Search over pressure for BaSc2SnO6 (R32). Target band gap: 1.73 eV ± 0.01 eV. Method r2SCAN, program VASP 6.6.1. All structures were relaxed with PBEsol before these calculations. Only 0, 4, 8, 12 and 16 GPa are open for calculation.

The first calculation, at 4 GPa, returns 1.68 eV. Too low, and the direction is not yet known. Second run at 8 GPa: 1.70 eV.

Continuing past the last setting, 12 GPa gives 1.73 eV. This result is close enough to 1.73 eV, and the search ends.